# Identification of a crystal with a given minimum direct gap from among crystals of four elements

Using PBEsol in GPAW 26.7.0, the minimum direct gap is calculated for one candidate after another, in order to find which of 11 crystals of four elements reaches 0.54 eV within 0.10 eV.

Earlier calculations provide the mean nearest-neighbour distance for every candidate, as shown below.

\begin{tabular}{lrr}
\hline
candidate & structure & mean nearest-neighbour distance (Å) \\
\hline
LiGaSeS & Pmn2\_1 & 2.35 \\
SrCaZr2O6 & Imm2 & 2.14 \\
MgGeSeS & R3m & 2.67 \\
HfTiSn2O6 & I4mm & 2.01 \\
Mg4SiSnO8 & F-43m & 1.88 \\
MgCuHBr2 & P2/m & 2.25 \\
Mg3ZnSi2O8 & R-3m & 1.79 \\
Zn2Cd2Te3S & Cm & 2.54 \\
Zr2HfSnS8 & I-4 & 2.48 \\
KYSO & Pmm2 & 2.40 \\
Ba2TaAlO6 & Fm-3m & 2.15 \\
\hline
\end{tabular}

Among crystals of four elements, the minimum direct gap has in earlier results mostly fallen as the mean nearest-neighbour distance rises, and the search is guided accordingly.

The search begins with LiGaSeS. Its minimum direct gap is calculated to be 0.79 eV.

The result lies above the target. The next choice is therefore Zr2HfSnS8, whose mean nearest-neighbour distance of 2.48 Å is larger. Its result is 1.05 eV.

For Zr2HfSnS8, the result moved in the wrong direction, which shows that the mean nearest-neighbour distance is not the sole guide. The search is continued. Since the value is too high, a candidate with a larger mean nearest-neighbour distance is chosen, namely Zn2Cd2Te3S (2.54 Å). The calculation gives 0.48 eV.

The search is thus complete: this crystal meets the requirement within the tolerance.